Search for the strain along a shortest lattice vector under uniaxial stress that gives PtSnS4 (single layer) the wanted band gap

For PtSnS4 (single layer), the strain along a shortest lattice vector under uniaxial stress was sought at which the calculated band gap equals 2.156 eV within 0.006 eV. All runs used GLLB-SC in GPAW. Structural relaxation had been carried out separately with r2SCAN, prior to the calculations reported here. Only the settings 0, +1, +2 and +3 % were accessible in the calculations.

The search begins at 0 %, where the result is 2.103 eV. Here the opening run sat at a limit of the range and came out too low. The search therefore turns to the remaining side, where +2 % gives 2.189 eV. Joining the last two runs by a straight line gives an estimate of about +1.2 %, and the closest setting that can be used, +1 %, gives 2.152 eV. This lies within the tolerance, so the search ends here.

The table below collects every run from the preceding text, in the order of execution.

```
strain (%),band gap (eV)
0,2.103
2,2.189
1,2.152
```